**Screening crystals that contain selenium by minimum direct gap**

Among 8 crystals that contain selenium, one with a minimum direct gap of 1.66 eV is sought. The tolerance is 0.04 eV. Candidates are calculated one after the other with rVV10 in Quantum ESPRESSO 7.5. The crystal structures were relaxed beforehand with r2SCAN.

Each candidate's mean atomic mass is given in the following table.

```
candidate,structure,mean atomic mass (u)
CuBSe2,I-42d,58.07
Ge2TeSe,Cm,87.96
Zn4SeS3,Pm,54.58
Cd2SeS,Pmn2_1,83.96
CaSe,rock salt,59.52
Pb2TeSe,Cm,155.24
Mg3Zn3Te5Se,P3m1,82.17
Cd4SeS3,Pm,78.10
```

The candidates are crystals that contain selenium. For such crystals that contain selenium, earlier results link a higher mean atomic mass with a smaller minimum direct gap in most cases. The choice relies on this link. The opening candidate is CuBSe2, with a result of 1.45 eV. Too low. The next pick is Zn4SeS3, whose mean atomic mass is lower, at 54.58 u. The result is 1.64 eV. It matches the target of 1.66 eV. The search stops after two runs.